Search over biaxial strain in the (10-10) plane for a set maximum zone-centre phonon frequency without LO shift in Hf (hcp)

For Hf (hcp), at which biaxial strain in the (10-10) plane does the maximum zone-centre phonon frequency without LO shift come to 90.51 cm⁻¹ within 1.00 cm⁻¹? This is settled by PBEsol calculations in VASP 6.6.1. We can run at -1.5, -0.75, 0, +0.75 and +1.5 % and at no other settings.

First run at 0 %: 105.93 cm⁻¹. The value is above the target. With only one point the direction is unknown, so we try +1.5 %, which gives 90.30 cm⁻¹. That is within the tolerance of the target, so the search stops here after two runs. If one interpolates between the runs, the setting for exactly 90.51 cm⁻¹ comes out near +1.480 %.